The question was which of 13 crystals of space group Pm came to a density of states near the Fermi level of 0.307 states/eV per atom, within 0.010 states/eV per atom. Candidates were calculated one after the other with LDA in FLEUR. Structures used here came from an earlier relaxation with PBE.

The table gives the known mean atomic mass of every candidate.

| candidate | mean atomic mass (u) |
|---|---|
| CrCoNi2B4 | 34 |
| IrRu3Si4 | 76 |
| Ni2Pt2Si3Ge | 83 |
| PdPt5SiGe2 | 139 |
| Nb3WSi4 | 72 |
| ZrTi2MoSi4 | 49 |
| Pt3IrSi4 | 111 |
| ZrTi2NiSi4 | 45 |
| TiNiPt2Si4 | 76 |
| Ni3IrSi4 | 60 |
| CoPt3Si3Ge | 100 |
| Pd3IrSi4 | 78 |
| TiTaPd2Si4 | 69 |

Previous results for crystals of space group Pm had shown that the density of states near the Fermi level was mostly lower where the mean atomic mass was higher. This was used to pick candidates.

1. Run 1 was on ZrTi2MoSi4. The density of states near the Fermi level came to 0.577 states/eV per atom.
2. Too high, so a crystal with a higher mean atomic mass was taken next: CoPt3Si3Ge (mean atomic mass 100 u). It gave 0.306 states/eV per atom.

The value fell within the tolerance, so the search ended with this crystal.